# Control of ionisation energy in Al3GaSb3As (R3m) by thickness of a film with (11-20) faces

For Al3GaSb3As (R3m), the thickness of a film with (11-20) faces is varied until the calculated ionisation energy equals 5.138 eV within 0.020 eV. All runs use PBE in Quantum ESPRESSO. Calculations are available only at the following settings: 4.3, 6.5, 8.6 and 10.8 Å.

The starting point is 10.8 Å. The result there is 4.824 eV. The first run used the setting at one end of the available range, and its result was too low. Only settings on one side therefore remain, and the next run uses 8.6 Å. It gives 4.870 eV. The last step went in the right direction but not far enough. The next run, at 6.5 Å, gives 4.918 eV. Moving in the same direction, a run is made at 4.3 Å, since the previous step fell short. It gives 5.152 eV. This meets the tolerance, and the search is complete after four runs.